**Locating a target band gap among crystals that contain zinc**

Which of 16 crystals that contain zinc reaches a band gap of 1.6 eV, within 0.2 eV? Each candidate is calculated in turn with r2SCAN in VASP. The calculations start from structures relaxed earlier with PBEsol. The mean atomic mass of each candidate is already known and is listed below.

| candidate | mean atomic mass (u) |
|---|---|
| BaZn2AsP (P3m1) | 75 |
| ZnAg3 (Cu3Au type) | 97 |
| ZnGa2S4 (Aem2) | 48 |
| MgZnF4 (Cmmm) | 28 |
| ZnCdTe2 (P3m1) | 108 |
| Zn3CdHgSe5 (Imm2) | 90 |
| Ta2Zn2O7 (Fd-3m) | 55 |
| Zn5TeS4 (I-4m2) | 58 |
| ZnPbSe2 (I4/mcm) | 108 |
| Sr5Zn4Al (P4/mmm) | 73 |
| MgZn4O5 (P3m1) | 37 |
| ScZnTlC2 (P-4m2) | 68 |
| ZnBe3O4 (Amm2) | 20 |
| CaZn2AsP (P3m1) | 55 |
| Sr2ZnWO6 (P2_1/c) | 52 |
| ZnHgS2 (P4/mmm) | 83 |

Since earlier results for crystals that contain zinc mostly pair a higher mean atomic mass with a smaller band gap, the search is steered accordingly. Starting with BaZn2AsP, the result is 0.8 eV. The result is too low, which points to a lower mean atomic mass. The next candidate is therefore Zn5TeS4, with a mean atomic mass of 58 u, and it gives 1.6 eV. This crystal matches the target, and the search ends here.